Search over 12 crystals of space group Pm-3m for a Debye temperature of 221 K, to within 20 K. Calculations: PET-OMAD-S in UPET, one crystal at a time.

Each candidate's mean atomic mass, known beforehand, is listed below.

```
candidate  mean atomic mass (u)
ZnCd3Te4                  114.1
La4AsP3                    90.4
Sc3PbC                     70.8
Ge                         72.6
Rb4ICl3                    71.9
Ta3NbC4                    85.5
AlIn3N4                    53.4
Y4Bi3As                   132.2
Ca4S3O                     34.1
Zr3NbC4                    51.8
Li4HI3                     51.2
CaPb3Te4                  146.5
```

Within crystals of space group Pm-3m, earlier results suggest that a higher mean atomic mass mostly means a lower Debye temperature. Candidates picked with that in mind.

Started with Ca4S3O. Its Debye temperature comes out at 490 K. The value is too high, so the next pick has a higher mean atomic mass. Ta3NbC4, with 85.5 u, gives 507 K. Against the rule of thumb, Ta3NbC4 ends up further from the target. Evidently the mean atomic mass alone does not decide it. Continuing the search. Going to a higher mean atomic mass because the value is too high: CaPb3Te4, mean atomic mass 146.5 u, result 175 K. The last two results, joined by a straight line, meet the target at a mean atomic mass of about 138.0 u. Of the remaining crystals, Y4Bi3As (132.2 u) is closest. It gives 235 K. Match found: this is the crystal that was looked for. Search closed.